The question is at which strain along [110] under uniaxial stress the volume per atom of Ba2ZrTiO6 (P4/mmm) reaches 13.57 Å³, within 0.01 Å³. I answered it with PBEsol calculations in Quantum ESPRESSO 7.5. Calculations can only be done at -1.5, -0.75, 0, +0.75 and +1.5 %.

The first run, at 0 %, gives 13.66 Å³. So far the value is too high. The next setting follows from the fact that stretching a crystal usually gives it more volume, which points to -0.75 %. Its result is 13.61 Å³. A linear estimate from the last two points puts the target near -1.35 %. The closest setting that can be run is -1.5 %, and it gives 13.56 Å³. With this result inside the tolerance, the search is complete after three runs.